Here is the question. At which share of Ta replaced by Mo does the lattice parameter a of TaC (rock salt) reach 4.4581 Å, within 0.0050 Å? We answer it with PET-MAD-S 1.6 calculations in UPET. There are runs at 0, 25, 50, 75 and 100 %. Those are the only settings we can use.

First try: 75 %. That gives 4.3908 Å. This falls short. One run cannot show the direction, so we check 100 %. It gives 4.3692 Å. Wrong direction. The next run is at 50 %, on the other side. The result is 4.4119 Å. We moved toward the target but stopped short. The next run is at 25 %, further on. That gives 4.4352 Å. The last two runs define a straight line. That line reaches the target around 0 %. So we go to 0 %, which gives 4.4615 Å. This meets the target 4.4581 Å within the tolerance. No more runs are needed.